For NiSe (NiAs type), the pressure that brings the mean nearest-neighbour distance to 2.462 Å within 0.002 Å was sought through calculations with SCAN in GPAW 26.7.0. Results can be obtained at 0, 2.5, 5 and 7.5 GPa, and at no other settings.

The calculation at 7.5 GPa, the first of the series, gave 2.435 Å.

The result up to this point was too low. This, together with the fact that pressure usually brings the atoms closer together, led to 5 GPa being calculated next, and 2.447 Å was obtained.

By a linear estimate, the target is reached at about 1.9 GPa. The run at the nearest setting, 2.5 GPa, yielded 2.461 Å.

The target of 2.462 Å was thus met within the tolerance, and no further runs were made.

All runs are summarized below in chronological order.

```
pressure (GPa)  mean nearest-neighbour distance (Å)
7.5                                           2.435
5                                             2.447
2.5                                           2.461
```